Target volume per atom for AlGa2InSb4 (Cm), varying the strain along [100] under uniaxial stress

Target: a volume per atom of 31.374 Å³ for AlGa2InSb4 (Cm), within 0.010 Å³, to be reached by adjusting the strain along [100] under uniaxial stress. Runs use MACE-MPA-0 in MACE 0.3.16. Runs are possible only at 0, +0.5, +1 and +1.5 %.

A first calculation at 0 % yields 31.285 Å³. Next run: +1 %, chosen because the value is too low and stretching a crystal usually gives it more volume. It gives 31.452 Å³. A linear estimate from the last two runs points to about +0.53 %. The closest available setting, +0.5 %, gives 31.369 Å³. Target reached within the tolerance after three runs, so no further runs are needed.